This exercise finds the biaxial strain in the (0001) plane giving Al3Ga3AsP5 (P3m1) a band gap of 1.609 eV, within 0.005 eV. All runs are rSCAN calculations in GPAW. All structures had been relaxed beforehand with PBEsol. The choice of settings is limited to -0.5, 0, +0.5 and +1 %.

Starting at 0 % gives 1.578 eV.

Since the value is too low and the direction is unknown, we try -0.5 %. This gives 1.538 eV.

The last two runs define a line that meets the target near +0.39 %. Running at +0.5 %, the nearest setting, gives 1.611 eV.

This meets the target of 1.609 eV within the tolerance, and the search stops.